## Picking one of the crystals that contain zinc by its volume per atom

The question here is which of 12 crystals that contain zinc has a volume per atom of 21.51 Å³, within 0.70 Å³. The volume per atom is calculated with WC in Quantum ESPRESSO 7.5, one candidate at a time.

The mean atomic mass of each candidate is already known and is listed below.

| candidate | mean atomic mass (u) |
|---|---|
| YZn (CsCl type) | 77 |
| ZnAl (Fd-3m) | 46 |
| TaZn2 (cubic Laves) | 104 |
| Na2Zn3Te4 (P-43m) | 84 |
| ZnAl2O4 (spinel) | 26 |
| CdZnS2 (Pmn2_1) | 60 |
| KLiZnTe2 (I-4m2) | 73 |
| MgZnO2 (P-6m2) | 30 |
| Ti2Zn (I4/mmm) | 54 |
| Li2TaZnO4 (P-6m2) | 41 |
| Sc2ZnIr (Heusler) | 87 |
| LiZnInS2 (I-4m2) | 50 |

Earlier results for crystals that contain zinc show that those with a higher mean atomic mass mostly have a larger volume per atom, so I used that to guide the choice.

Starting with Li2TaZnO4, the result was 10.98 Å³.

That is too low, so the next candidate has a higher mean atomic mass: YZn, with 77 u. It gave 21.74 Å³.

Since that is close enough to 21.51 Å³, this crystal is the one the search was meant to find, and the search ends after two runs.